This section determines the pressure at which NaIn2AgS4 (C2/m) attains a minimum direct gap of 0.98 eV, within 0.01 eV, using PBEsol calculations carried out in Quantum ESPRESSO. Calculations are available at 0, 1, 2 and 3 GPa and at no other settings.

The first run, at 2 GPa, gives 1.04 eV.

Too high as it stands, the result leaves open which direction to take, so a second calculation follows at 3 GPa. It yields 1.08 eV.

Going in the opposite direction, to 1 GPa, gives 1.01 eV, since the previous step had led the wrong way.

Drawing a straight line through the two latest points, one expects the target at roughly 0.1 GPa. At 0 GPa, the nearest setting available, the calculation gives 0.98 eV.

The target of 0.98 eV is thereby met within the tolerance, after four runs in all.